**Tuning MoS2 (P6_3/mmc) to a target band gap by way of the number of layers**

This search looks for the number of layers that brings the band gap of MoS2 (P6_3/mmc) to 0.943 eV, within 0.050 eV, using LDA in PySCF. These calculations use structures previously relaxed with PBE+D3(BJ). The settings open to us are limited to 1, 2, 3 and 5 layers.

Starting at 1 layer: 1.818 eV. First run at an end of the range: too high. Remaining settings all lie on one side, and 2 layers is next, with 1.178 eV. Not far enough yet. The next run, further along at 3 layers, gives 0.974 eV. This is within the tolerance, so the search ends.